The question: at which biaxial strain in the (010) plane does the density of HfTi5N6 (C2/m) reach 7.369 g/cm³, within 0.020 g/cm³? Calculations with GFN1-xTB in tblite answer it. Only the settings -0.8, 0, +0.8 and +1.6 % are open to us.

We begin at 0 %. The result is 7.483 g/cm³. At this point the value is too high. A known fact helps here: stretching a crystal usually lowers its density. It points the search toward +1.6 %. The value for +1.6 % is 7.333 g/cm³. The target lies between the results at 0 % and +1.6 %. So the next run is at +0.8 %, between the two. It gives 7.409 g/cm³. The search ends without a match. Settings +0.8 % and +1.6 % sit next to each other. Their results enclose 7.369 g/cm³. Neither is close enough. The best run is +1.6 %, giving 7.333 g/cm³. A linear estimate places the target at about +1.22 %.